A longitudinal speed of sound of 3.070 km/s, to within 0.060 km/s, is sought among 8 crystals that contain cadmium. One candidate at a time is calculated with PET-MAD-S 1.6+D3(BJ) in UPET.

Each candidate is listed with its mean atomic mass, which is known beforehand.

<table>
<tr><th>candidate</th><th>mean atomic mass (u)</th></tr>
<tr><td>Ga2CdS4 (spinel)</td><td>54.3</td></tr>
<tr><td>GaCd2CuS4 (I-42m)</td><td>60.8</td></tr>
<tr><td>CdSe (zinc blende)</td><td>95.7</td></tr>
<tr><td>CdAg2SnTe4 (I-42m)</td><td>119.7</td></tr>
<tr><td>Zn2Cd3Te3S2 (R3m)</td><td>91.5</td></tr>
<tr><td>CdAg2SiTe4 (I-42m)</td><td>108.3</td></tr>
<tr><td>MgCdHgTe3 (C222)</td><td>120.0</td></tr>
<tr><td>Cd2HgTe2Se (Imm2)</td><td>126.6</td></tr>
</table>

Earlier results for crystals that contain cadmium show that a higher mean atomic mass mostly goes with a lower longitudinal speed of sound. This is used to guide the choice of candidates.

The first crystal calculated is Zn2Cd3Te3S2, with a longitudinal speed of sound of 3.482 km/s. The value exceeds the target. Next, CdSe is chosen for its higher mean atomic mass (95.7 u), and 3.531 km/s is obtained. With CdSe, the distance to the target increases, so the mean atomic mass cannot be the only relevant quantity. The search is carried on. Since the result is too high, a higher mean atomic mass is required. The candidate CdAg2SiTe4 (108.3 u) gives 3.372 km/s. As the value lies above the target, CdAg2SnTe4 is selected, having a higher mean atomic mass of 119.7 u. It gives 3.081 km/s. The target, 3.070 km/s, is met by this crystal, which is therefore the one sought.